At which biaxial strain in the (0001) plane does the in-plane stress of Ge3Sn (P-6m2) reach 2.072 GPa, within 0.200 GPa? This is determined here through PET-MAD-S 1.6+D3(BJ) calculations in UPET 0.3.1. The admissible settings are limited to -2, -1, +1 and +2 %.

The first run, at +1 %, gives 1.115 GPa.

At this stage the result is too low. It is known that more stretching needs more tensile stress. The search therefore moves to +2 %, where the value is 2.179 GPa. This meets the target within the tolerance. The search concludes after two runs.